Which biaxial strain in the (010) plane gives Ba2ZnBi2 (Ibam) the right density

The question here is at which biaxial strain in the (010) plane the density of Ba2ZnBi2 (Ibam) reaches 6.82 g/cm³, within 0.03 g/cm³. We'll answer it with PBE calculations in GPAW. Keep in mind that the choices are -3, -1.5, 0, +1.5 and +3 %. We can't do a run at any other setting.

At +1.5 %, the result is 6.36 g/cm³. We know that stretching a crystal usually lowers its density. With the current value too low, the sensible next step is 0 %, and that gives 6.52 g/cm³. A straight line through the last two runs hits the target at about -2.8 %. The nearest setting we can use is -3 %, which gives 6.82 g/cm³. This is close enough to 6.82 g/cm³, within the tolerance, so the search is done after three runs.